## Search for a target surface energy among films with (010) faces

This record addresses the following question: which of 12 films with (010) faces has a surface energy of 0.8 J/m², within 0.1 J/m²? The surface energy is calculated for one candidate at a time with PET-OMat-S+D3(BJ) in UPET 0.3.1.

Earlier calculations give the following values of mean nearest-neighbour distance for the candidates.

| candidate | crystal structure | film | mean nearest-neighbour distance (Å) |
|---|---|---|---|
| In3BiS6(010) | P2_1/m | 5.8 Å | 2.465 |
| TaNbSb2(010) | Imm2 | 5.6 Å | 2.832 |
| Al2GaAs3(010) | Imm2 | 6.0 Å | 2.451 |
| CsRbSiI5Br(010) | Imm2 | 15.9 Å | 2.890 |
| Cd5HgTe3Se3(010) | Cm | 20.0 Å | 2.681 |
| BiSbSe3(010) | Cc | 14.9 Å | 2.698 |
| TaVO5(010) | P2_1/m | 9.3 Å | 1.808 |
| BaSbBr(010) | Fdd2 | 7.7 Å | 3.024 |
| Lu3NiPt2Bi3(010) | Imm2 | 20.6 Å | 2.753 |
| Mg4TeSe3(010) | Cm | 8.6 Å | 2.553 |
| MgSiN2(010) | Pna2_1 | 12.9 Å | 1.800 |
| GaAlN2(010) | Cm | 7.9 Å | 1.865 |

Earlier results for films with (010) faces show that those with a larger mean nearest-neighbour distance mostly have a lower surface energy. This guides the choice of the next candidate.

1. Calculated first, BiSbSe3(010) has a surface energy of 0.3 J/m².
2. Too low, so the search moves to a smaller mean nearest-neighbour distance. In3BiS6(010), with 2.465 Å, gives 0.8 J/m².

The result is close enough to 0.8 J/m², so this is the crystal that was looked for. The search took two runs.